Finding the biaxial strain in the (0001) plane at which Si5P6O25 (R-3) has the required density

The aim is to find the biaxial strain in the (0001) plane at which the density of Si5P6O25 (R-3) comes to 2.66 g/cm³, within 0.01 g/cm³, using PET-OMat-S calculations in UPET. Calculations can be carried out only at the following settings: 0, +1.2, +2.4 and +3.6 %.

At 0 %, the first run gives 2.70 g/cm³. Because stretching a crystal usually lowers its density, a value that is too high indicates which side to search next. The choice is +2.4 %, giving 2.62 g/cm³. Using a straight line through the last two runs, the estimate is about +1.2 %. The nearest setting, +1.2 %, yields 2.66 g/cm³. Here the result falls within the tolerance, which concludes the search.